**Which of the crystals that contain carbon reaches the wanted Young's modulus**

Among 14 crystals that contain carbon, one with a Young's modulus of 48.31 GPa (tolerance 10.00 GPa) is wanted. Candidates are calculated singly with PET-MAD-S 1.6 in UPET 0.3.1.

Known values of formation energy from earlier calculations are collected here for all candidates.

```
candidate   structure  formation energy (eV/atom)
Si8GeSnC10        R3m                      -0.094
HfNb4C2N3         R3m                      -1.129
Hf3C2N           C2/m                      -1.462
NbV3C2N2         Pmm2                      -0.861
Ca2AuC           Cmcm                       0.008
B2CS              R3m                      -0.199
Ca2Y2P2C        P-6m2                      -0.806
Hf2TaC3        I4/mmm                      -1.009
Ta2Si2Ge3C       Cmm2                       0.266
Lu6ZnInC2      P4/mmm                      -0.596
TiSiC2          P-4m2                      -0.208
Nb2C        CdI2 type                      -0.614
LaB5C            P4mm                      -0.425
Hf2Ti6CN3        C2/m                      -1.265
```

Previous results for crystals that contain carbon show formation energy and Young's modulus moving in opposite directions in most cases, with a higher formation energy usually paired with a lower Young's modulus. This guides the selection. The first candidate is LaB5C, with a Young's modulus of 277.25 GPa. Above the target, so the search turns to a higher formation energy. Ta2Si2Ge3C, at 0.266 eV/atom, yields 42.28 GPa. The search therefore ends here, with this crystal as the one sought.